Tuning the lattice parameter a of Zr2Ni (I4/mcm) by changing the pressure

In this example, the question is at which pressure the lattice parameter a of Zr2Ni (I4/mcm) reaches 6.34 Å, within 0.01 Å. To answer it, we run calculations with PBEsol in VASP 6.6.1. You cannot pick any value you like here. Runs are possible at 0, 2, 4 and 6 GPa, and at no other settings.

The first calculation, at 0 GPa, gives 6.42 Å. So far the value is too high. Since pressure usually shortens the lattice parameters, the next setting should lie on the side this points to, so we try 2 GPa. It gives 6.40 Å.

Since the last step helped but did not go far enough, we continue to 4 GPa, which yields 6.37 Å. Using a straight line through the two latest results, the estimate is about 6.0 GPa. The closest setting we can use is 6 GPa, and it yields 6.34 Å. That is within the tolerance of the target, so the search is finished.

All of the runs discussed so far are collected in the following table, from first to last.

```
pressure (GPa)  a (Å)
0                6.42
2                6.40
4                6.37
6                6.34
```